Finding the pressure that gives ZnCu (CsCl type) a target Fermi velocity

At which pressure does the Fermi velocity of ZnCu (CsCl type) come to 13.55 ×10⁵ m/s, within 0.01 ×10⁵ m/s? We answer this with calculations using PBEsol in the unnamed code. We restrict the calculations to the settings 0, 4, 8 and 12 GPa, since the setup admits no others.

Starting at 0 GPa, we find 13.48 ×10⁵ m/s. With the first setting at the edge of the range and its value too low, the search has only one direction to go. It proceeds to 8 GPa, which gives 13.61 ×10⁵ m/s. A straight line through the last two runs reaches the target at about 4.3 GPa. The nearest available setting is 4 GPa, and it gives 13.55 ×10⁵ m/s. That meets the tolerance, so no further run is needed.